## Tuning the volume per atom of Au (fcc) by pressure

A series of PBEsol calculations in Quantum ESPRESSO 7.5 was undertaken to establish the pressure at which the volume per atom of Au (fcc) lies within 0.050 Å³ of 16.734 Å³. Only the settings 0, 3, 6 and 12 GPa are open to calculation in the present work.

The initial run was made at 0 GPa and produced 16.975 Å³. The value obtained so far is too high. Since pressure lowers the volume per atom, the next run was made at 6 GPa, which gives 16.458 Å³. A straight line through the last two runs reaches the target at about 2.8 GPa. The nearest available setting is 3 GPa, which gave 16.703 Å³. This value agrees with the target of 16.734 Å³ within the tolerance, and the search ends here.

For reference, all runs reported so far are summarised in the table below, in order of execution.

| pressure (GPa) | volume per atom (Å³) |
|---|---|
| 0 | 16.975 |
| 6 | 16.458 |
| 3 | 16.703 |